### Searching germanium-doped crystals for a crystal with a given maximum gap near the Fermi level

Among 14 germanium-doped crystals, the search looks for one with a maximum gap near the Fermi level of 2.38 eV, within 0.08 eV. Each candidate is calculated separately with PBEsol in the unnamed plane-wave code. Earlier calculations give the distance to the site's neighbours of each candidate, listed below.

```
candidate    crystal structure                             defect  mean distance to neighbours (Å)
AlGaInAsP2                  Cm         Ge-doped, cell of 36 atoms                            2.452
Pb3O4                     Pbam         Ge-doped, cell of 28 atoms                            2.428
Zn2CuAs2O8                 P-1         Ge-doped, cell of 26 atoms                            1.771
Mg2InPN4                Pmn2_1         Ge-doped, cell of 64 atoms                            1.899
SiO2                      Ibam         Ge-doped, cell of 54 atoms                            1.730
AlAgTe2                  I-42d         Ge-doped, cell of 32 atoms                            2.491
AlGa2InO6                   R3         Ge-doped, cell of 40 atoms                            1.993
ZnCuAgSnSe4                I-4         Ge-doped, cell of 32 atoms                            2.437
CdCu2SiS4               Pmn2_1         Ge-doped, cell of 32 atoms                            2.248
InGaZnO4                   R3m         Ge-doped, cell of 28 atoms                            1.881
HgTe               zinc blende         Ge-doped, cell of 32 atoms                            2.856
InS                          –  Ge-doped, sheet, cell of 36 atoms                            2.491
SrBi2O6                  P-31m         Ge-doped, cell of 27 atoms                            1.912
Ga2TeSe2                I4_1md         Ge-doped, cell of 40 atoms                            2.598
```

Among germanium-doped crystals, a larger distance to the site's neighbours mostly goes with a smaller maximum gap near the Fermi level, according to earlier results. This guides the choice of candidates.

First calculated is Ge-doped AlGaInAsP2. Its maximum gap near the Fermi level comes out as 0.91 eV.

With the value too low, Ge-doped AlGa2InO6 follows, with a smaller distance to the site's neighbours of 1.993 Å. It yields 2.33 eV.

This crystal meets the target of 2.38 eV, found after two runs.